## Ionisation energy across films with (10-10) faces: a targeted search

With r2SCAN+rVV10 in VASP 6.6.1, 11 films with (10-10) faces are calculated one at a time until an ionisation energy within 0.100 eV of 4.642 eV is found. Geometries were taken from a prior relaxation with PBE.

The band gap of each candidate is known from earlier calculations and is listed below.

```
candidate           crystal structure                    film  band gap (eV)
Y2Sc4Al3N9(10-10)                   –   8 Å, Y at the surface          0.639
CdTe(10-10)                  wurtzite                   8.1 Å          1.725
AlN(10-10)                   P6_3/mmc                  14.3 Å          2.138
SiGe3(10-10)                   P6_3mc        10.4 Å, H-capped          0.987
Sc2AlN3(10-10)                      –  8 Å, Sc at the surface          1.022
SiC(10-10)                   wurtzite         5.4 Å, H-capped          3.822
Sc4Al3Ga2N9(10-10)                  –  8 Å, Ga at the surface          0.241
InP(10-10)                   wurtzite                  14.6 Å          1.171
GaN(10-10)                   wurtzite                   5.6 Å          2.082
MgS(10-10)                     P6_3mc                   7.0 Å          3.256
Lu2Sc4Al3N9(10-10)                  –  8 Å, Lu at the surface          0.684
```

Earlier work on films with (10-10) faces shows that a larger band gap is mostly found together with a higher ionisation energy, and this is used to direct the search.

First to be calculated is CdTe(10-10), with 5.604 eV.

This is too high, so a crystal with a smaller band gap is taken next: Lu2Sc4Al3N9(10-10), with 0.684 eV. It gives 3.561 eV.

Estimate (straight line through the last two results): band gap about 1.235 eV. Nearest remaining: InP(10-10) (1.171 eV). Result: 5.399 eV.

Linear estimate from the last two results: a band gap of about 0.970 eV. The closest candidate left is SiGe3(10-10), at 0.987 eV, which gives 4.600 eV.

This is the crystal that was sought, and the search ends.